At which thickness of a film with (001) faces does the electron affinity of Mg2ZnO3 (Immm) come to 3.06 eV, within 0.03 eV? I tried to answer this with PBE+D3(BJ) calculations in CP2K 2026.2. The structures themselves come from an earlier relaxation with PBE. Only the following settings could be computed: 4.5, 9.1, 13.6 and 18.1 Å.

My first run, at 4.5 Å, gives 3.51 eV. At the edge of the available range, the first setting gives a value above the target. The search is thus restricted to one side. Setting 9.1 Å is tried next and yields 3.05 eV. This falls within the tolerance, and I stopped there.